**Target density of CuPt (R-3m): scan over biaxial strain in the (0001) plane**

This search looked for the biaxial strain in the (0001) plane at which CuPt (R-3m) had a density of 15.16 g/cm³, within 0.03 g/cm³. All runs used PBE in Quantum ESPRESSO 7.5. The available settings were 0, +1, +2 and +3 %, and no runs were made at other values.

The first run, at 0 %, gave 15.36 g/cm³. So far the value had been too high. It is established that stretching a crystal usually lowers its density, so +2 % was chosen for the next run, and it gave 15.01 g/cm³. Drawing a straight line through the last two results gave about +1.1 % for the target. The run at +1 %, the nearest possible setting, gave 15.18 g/cm³. This was close enough to the target, and we stopped the search at that point.